Screening crystals that contain phosphorus by minimum direct gap

This exercise looks for a minimum direct gap of 5.20 eV, within 0.20 eV, among 16 crystals that contain phosphorus. Candidates are run one after the other with PBEsol in CP2K 2026.2.

The following table gives the formation energy of the candidates, taken from earlier calculations.

| candidate | structure | formation energy (eV/atom) |
|---|---|---|
| Ga4InP5 | R3m | -0.3538 |
| Mg3P2 | P-3m1 | -0.5621 |
| B4SbAsP2 | Pmm2 | -0.0266 |
| BaSrP4O12 | P2/m | -2.4614 |
| AgPO3 | Fd-3m | -1.2257 |
| Ga4AsP3 | P-4m2 | -0.3996 |
| KCdP | P4/nmm | -0.3547 |
| Sr3PCl3 | Pm-3m | -2.0386 |
| BaSnPCl | R3m | -1.1950 |
| KPO3 | R3m | -2.0015 |
| AlIn5As3P3 | P3m1 | -0.2417 |
| Cs4CdAsP | R3m | -0.3594 |
| KPH2SO3 | Cm | -1.5973 |
| BaMgAg2P2O8 | P-3m1 | -2.0950 |
| YPO4 | I4_1/amd | -3.0489 |
| AlGa2SbP2 | I-4m2 | -0.3071 |

Within crystals that contain phosphorus, earlier results show that the minimum direct gap is mostly smaller when the formation energy is higher. Candidates are chosen with this in mind.

We start with YPO4 and obtain a minimum direct gap of 5.84 eV. The result exceeds the target. We pick a crystal with a higher formation energy, BaSrP4O12 at -2.4614 eV/atom, and obtain 5.22 eV. This crystal is the one that was looked for, and the search ends.